**Search among crystals that contain phosphorus by Debye temperature**

Sought is the one among 9 crystals that contain phosphorus whose Debye temperature equals 315.49 K within 10.00 K. Each candidate is calculated in turn with PBE using the unnamed code. For each candidate, earlier calculations provide the mean nearest-neighbour distance:

```json
[
  {"candidate": "Al5GaP6", "structure": "P31m", "mean nearest-neighbour distance (Å)": 2.3817},
  {"candidate": "Rb2P3", "structure": "Fmmm", "mean nearest-neighbour distance (Å)": 2.7225},
  {"candidate": "Al2Ga2As3P", "structure": "Fmm2", "mean nearest-neighbour distance (Å)": 2.4280},
  {"candidate": "GaIn4P5", "structure": "I-4m2", "mean nearest-neighbour distance (Å)": 2.5292},
  {"candidate": "ZnGeP2", "structure": "I-42d", "mean nearest-neighbour distance (Å)": 2.3651},
  {"candidate": "B3PN2", "structure": "Cmc2_1", "mean nearest-neighbour distance (Å)": 1.6614},
  {"candidate": "Al2AsP", "structure": "C2", "mean nearest-neighbour distance (Å)": 2.4145},
  {"candidate": "In3AsP2", "structure": "P3m1", "mean nearest-neighbour distance (Å)": 2.5958},
  {"candidate": "In3As2P", "structure": "I-4m2", "mean nearest-neighbour distance (Å)": 2.6362}
]
```

For crystals that contain phosphorus, earlier results point to a trend: a larger mean nearest-neighbour distance mostly comes with a lower Debye temperature. The choice of candidates follows it.

1. Starting with Al5GaP6, the calculation gives 507.81 K.
2. Since the result is too high, the next candidate has a larger mean nearest-neighbour distance. In3AsP2, with 2.5958 Å, gives 264.89 K.
3. Linear estimate from the last two results: a mean nearest-neighbour distance of about 2.5512 Å. Nearest among those left is GaIn4P5 with 2.5292 Å. Its result is 310.03 K.

Since the result falls within the tolerance of the target, this crystal is the answer and the search ends.